**Which pressure gives KLiH2S2 (P-4m2) the minimum direct gap we want?**

At which pressure does the minimum direct gap of KLiH2S2 (P-4m2) reach 3.088 eV, within 0.060 eV? We answer this with BLYP calculations in Quantum ESPRESSO 7.5. Before these calculations, all structures were relaxed with PBEsol. The available runs cover 0, 4, 8, 12 and 16 GPa, and no other settings.

Starting at 0 GPa, we obtain 3.213 eV.
Our first run sat at the end of the range of settings, and its value came out too high. Only settings on one side remain, so we try 8 GPa next, which gives 2.581 eV.
The target lies between the results at 0 GPa and 8 GPa, so the next run is at 4 GPa, between the two. It gives 3.072 eV.
The target is reached at 4 GPa, with 3.072 eV. In total, three runs were made.